Worked exercise: using r2SCAN+SOC in the unnamed plane-wave code, determine the pressure for which the lattice parameter c of Ti3SbO2 (P-3m1) equals 9.2629 Å to within 0.0090 Å. We are restricted to the settings 0, 3, 6, 9 and 12 GPa, since runs are possible at these and at no others.

A first calculation at 0 GPa yields 9.3579 Å. Our value is too high at this stage. Since pressure usually shortens the lattice parameters, the next setting to try is 3 GPa, and it gives 9.3073 Å.

Drawing a straight line through the two most recent results, we expect the target near 5.6 GPa. We therefore run at 6 GPa, the closest setting to hand, and obtain 9.2615 Å. That result is close enough to the target of 9.2629 Å, and the search ends after three runs.

For reference, the following table gathers every run made in this exercise, in the order performed.

| pressure (GPa) | c (Å) |
|---|---|
| 0 | 9.3579 |
| 3 | 9.3073 |
| 6 | 9.2615 |